Which of these 10 crystals of space group R-3 has a band gap of 2.55 eV, give or take 0.10 eV? We work through them one by one with mBJ runs in VASP. Structures come from an earlier relaxation with PBEsol.

The candidates with their known mean atomic mass:

```
candidate,mean atomic mass (u)
Si3GeO8,23.7
Li8CeO6,19.4
Zn3CdSe8,78.4
LiAsF6,24.5
ZnCd3Se8,86.2
LiBiO3,52.8
AgSbS2,73.4
Na2WSnO6,44.5
Cu2WSnO6,52.6
GeSn3O8,46.4
```

The choice is guided by earlier results for crystals of space group R-3, where a higher mean atomic mass mostly came with a smaller band gap. First candidate: Cu2WSnO6, with a band gap of 0.59 eV. Below target. Next is LiAsF6, with a lower mean atomic mass (24.5 u). Result: 8.01 eV. From a straight line through the last two results, we'd want a mean atomic mass near 45.2 u. Na2WSnO6 comes nearest (44.5 u) and gives 3.73 eV. Since the value exceeds the target, the next candidate is GeSn3O8, whose mean atomic mass is higher at 46.4 u. Its result is 2.57 eV. This is the crystal we were looking for, found after four runs.